The question is at which share of Sc replaced by Al the formation energy of YSc5N6 (P2/m) reaches -1.5232 eV/atom, within 0.0200 eV/atom. It is answered by calculations with r2SCAN in VASP. At settings other than 0, 40, 60, 80 and 100 %, no runs could be done.

A first run is made at 40 %. It gives -1.7647 eV/atom. As the value is too low and its dependence on the setting is not yet known, a second calculation is performed at 0 %. It yields -2.1487 eV/atom. A linear estimate from the last two results places the target near 65 %. The run is made at 60 %, the closest available setting, and yields -1.5311 eV/atom. The result therefore agrees with the target of -1.5232 eV/atom within the tolerance, and no further run is needed.